Which of the films that contain bismuth reaches the wanted band gap

Which of 12 films that contain bismuth has a band gap of 2.990 eV, within 0.050 eV? The candidates were calculated one at a time with r2SCAN in the unnamed plane-wave code to answer this.

Previous calculations supply the mean nearest-neighbour distance for all candidates, listed in the table that follows.

| candidate | crystal structure | film | mean nearest-neighbour distance (Å) |
|---|---|---|---|
| Cd2Ge2BiAs3(110) | – | 8 Å, Bi at the surface | 2.504 |
| LaNiBi(110) | half-Heusler | 11.7 Å | 2.692 |
| InBiS2(100) | P2_1/m | 12.5 Å | 2.597 |
| AlGaBi2(11-20) | P3m1 | 8.9 Å | 2.729 |
| PbBi(110) | P4/mmm | 10.0 Å | 3.349 |
| BiVO4(101) | I4_1/a | 9.3 Å | 1.787 |
| Cd2Ag3BiO6(010) | C2/m | 5.1 Å | 2.092 |
| YBi(110) | rock salt | 6.6 Å | 3.108 |
| InSnBi(100) | I4mm | 7.2 Å | 3.095 |
| LaBiO4(001) | C2/c | 10.3 Å | 2.129 |
| In2Bi2TeS3(100) | – | 12 Å, Te at the surface | 2.663 |
| Ga2BiSb(11-20) | R3m | 4.5 Å | 2.643 |

Since earlier results for films that contain bismuth mostly pair a larger mean nearest-neighbour distance with a smaller band gap, candidates were chosen with this in mind. Starting with In2Bi2TeS3(100), the calculation yields 0.000 eV. The value is too low, which points to a crystal with a smaller mean nearest-neighbour distance, and BiVO4(101), whose mean nearest-neighbour distance is 1.787 Å, yields 2.956 eV. That matches 2.990 eV within the tolerance, so this crystal is the one being looked for.